One candidate at a time, PET-OMAD-S calculations in UPET are used to find which of 11 crystals with the wurtzite structure reaches a lattice thermal conductivity at 300 K of 59.33 W/(m K), to within 10.00 W/(m K). Values of transverse speed of sound for the candidates are known from earlier calculations and are given in the following table.

| candidate | transverse speed of sound (km/s) |
|---|---|
| BN | 10.140 |
| ZnTe | 2.018 |
| AlAs | 3.091 |
| CdSe | 1.587 |
| BeO | 6.883 |
| CdTe | 1.499 |
| GaAs | 2.636 |
| BeTe | 2.808 |
| MgTe | 1.745 |
| CdS | 1.851 |
| MgSe | 1.852 |

Earlier results for crystals with the wurtzite structure show that those with a higher transverse speed of sound mostly have a higher lattice thermal conductivity at 300 K. This trend, which holds for crystals with the wurtzite structure, was used to guide the choice.

First run, MgTe: lattice thermal conductivity at 300 K 8.48 W/(m K). The value falls short of the target. A higher transverse speed of sound is chosen, that of GaAs (2.636 km/s), giving 27.11 W/(m K). Too low. Next is AlAs, whose transverse speed of sound is higher (3.091 km/s). Result: 57.15 W/(m K). This result meets the target of 59.33 W/(m K), so the crystal sought has been found, after three runs.